Task: find the biaxial strain in its plane that brings the film height of NbWSe2S2 (single layer) to 3.49 Å. The result may deviate by 0.01 Å. We compute with PBE in the unnamed plane-wave code. The available settings are -0.75, 0, +0.75 and +1.5 %. No others can be used.

A run at 0 % comes first. It returns 3.52 Å. The result exceeds the target. We need a second point to see the trend. At +1.5 %, the value is 3.46 Å.

Draw a straight line through the last two points. It meets the target near +0.75 %. At +0.75 %, the closest setting, we get 3.49 Å. That lies within the tolerance. The search took three runs.

The table lists every run described above, in the order in which it was made.

```
strain (%)  height (Å)
0                 3.52
1.5               3.46
0.75              3.49
```